Looking through lead-doped crystals for the right substitution energy

Here is the search for a substitution energy of 4.518 eV, within 0.300 eV, among 15 lead-doped crystals. Each candidate was calculated in turn with PBE in the unnamed code. The table below collects the change in volume per atom of the candidates from earlier calculations.

\begin{tabular}{lrrr}
\hline
candidate & crystal structure & defect & change in volume (\%) \\
\hline
TiTaAl8 & P2/m & Pb-doped, cell of 40 atoms & 1.95 \\
Al2In6AsN7 & Cm & Pb-doped, cell of 32 atoms & 1.51 \\
InAgSe2 & I-42d & Pb-doped, cell of 32 atoms & 3.43 \\
Zr3TiN4 & P4/mmm & Pb-doped, +0.75\% biaxial strain in the (001) plane, cell of 32 atoms & 1.27 \\
AlAgSe2 & I2\_12\_12\_1 & Pb-doped, −1.5\% biaxial strain in the (100) plane, cell of 32 atoms & 2.89 \\
AlGa3P4 & Amm2 & Pb-doped, cell of 32 atoms & 2.82 \\
Ti2SeS & Imm2 & Pb-doped, cell of 32 atoms & 4.52 \\
Ga2TeS2 & I4\_1md & Pb-doped, cell of 30 atoms & 3.72 \\
YbBiSb & Amm2 & Pb-doped, cell of 36 atoms & 0.46 \\
ZnSnF6 & Pm & Pb-doped, cell of 32 atoms & 2.08 \\
AlGaO3 & R3c & Pb-doped, cell of 40 atoms & 5.26 \\
AlGaB4N6 & Cm & Pb-doped, cell of 72 atoms & 3.18 \\
Sc6In2CN & Fm-3m & Pb-doped, cell of 40 atoms & 0.08 \\
ZrTiInN & P-6m2 & Pb-doped, cell of 32 atoms & 0.43 \\
NaLiAg2O2 & C2/c & Pb-doped, cell of 24 atoms & 5.79 \\
\hline
\end{tabular}

To choose, I relied on what earlier results show for lead-doped crystals: where the change in volume per atom is larger, the substitution energy is mostly higher too.

I started with Pb-doped YbBiSb, which gave 0.349 eV.

That is too low, so the next candidate needed a larger change in volume per atom: Pb-doped AlAgSe2, with 2.89 %. It gave 1.416 eV.

The value was below the target. Going to a larger change in volume per atom meant Pb-doped Ti2SeS, at 4.52 %, which gave 4.654 eV.

That puts it within the tolerance, so I stopped the search with this crystal.